**Finding the biaxial strain in the (001) plane at which LaScTa2O8 (Cm) reaches the wanted volume per atom**

My goal was a volume per atom of 13.697 Å³ for LaScTa2O8 (Cm), within 0.030 Å³, by adjusting the biaxial strain in the (001) plane. I did the calculations in GPAW at the PBEsol level. I can't choose the setting freely. The runs can be done at -1, 0, +1 and +2 % and at no other values.

Starting at 0 %, I got a value of 13.301 Å³. The last result was too low, and since stretching a crystal usually gives it more volume, +2 % was the sensible next setting. That run gave 13.695 Å³. Close enough to the target, so I stopped here.